This memo describes a search among 17 crystals that contain oxygen for a crystal whose minimum direct gap is 3.12 eV, within 0.10 eV. Each candidate is calculated in turn with revPBE in Quantum ESPRESSO 7.5. The calculations were performed on crystal structures previously relaxed with r2SCAN. The following table gives the mean atomic mass of every candidate. These values are known beforehand.

| candidate | structure | mean atomic mass (u) |
|---|---|---|
| TiSiO4 | F-43m | 23.3 |
| SiO2 | P4_12_12 | 20.0 |
| ScNbO4 | P-4m2 | 33.6 |
| ZrSiO4 | F-43m | 30.6 |
| Cu2PbO2 | C2/c | 73.3 |
| Na2CO3 | C2/m | 17.7 |
| Tl2CdSe2O6 | R-3m | 70.5 |
| NaLaTi2O6 | Fm-3m | 35.4 |
| K2CdSe2O6 | R-3m | 40.4 |
| Li2PbO2 | C2/c | 50.6 |
| NaLaSn2O6 | Fm-3m | 49.5 |
| BaSrZr2O6 | P4/mmm | 50.3 |
| BaSrHf2O6 | P4/mmm | 67.8 |
| HfO2 | P4_2/nmc | 70.2 |
| Na2AsPH8O10 | Pm | 14.5 |
| Ag2PbO2 | C2/c | 91.0 |
| SnSiO4 | F-43m | 35.1 |

In earlier results for crystals that contain oxygen, the mean atomic mass and the minimum direct gap mostly move in opposite directions, so that a higher mean atomic mass tends to mean a smaller minimum direct gap. The candidates are picked with this in mind.

A first calculation for SiO2 gives a minimum direct gap of 5.99 eV. This is too high, so the next candidate has a higher mean atomic mass: HfO2, whose mean atomic mass is 70.2 u. It gives 5.04 eV. The result is above the target. We therefore move to a crystal with a higher mean atomic mass, namely Ag2PbO2 (91.0 u), which gives 1.64 eV. A straight line through the last two results puts the target at a mean atomic mass of about 81.9 u. Of the candidates left, Cu2PbO2 comes nearest, at 73.3 u, and it gives 0.83 eV. With Cu2PbO2, the value moved away from the target despite the rule of thumb, so the mean atomic mass is not the whole story. The search carries on from here. Since the value is too low, the next choice is Tl2CdSe2O6, with a lower mean atomic mass of 70.5 u. The result is 3.21 eV. With this result, the search for a crystal near 3.12 eV is complete.